In this example we search for a value of the number of layers. At that value, the electron affinity of MgH2O2 (P-3m1) should be 0.576 eV, give or take 0.003 eV. We use r2SCAN+D4 in VASP for every run. The structures used here were not relaxed with the same method. They were relaxed beforehand with PBE+D3(BJ). Only the following settings can be chosen for a run: 1, 2, 3 and 5 layers.

The first run is at 1 layer. It gives 0.737 eV.
The first run sat at one end of the range of settings, and its result came out too high. That leaves settings on one side only. The next run, at 2 layers, gives 0.611 eV.
We moved in the right direction, but not far enough. The next run is further on, at 5 layers. It gives 0.575 eV.
That is what we wanted. The target of 0.576 eV is reached within the tolerance, and the search ends after three runs.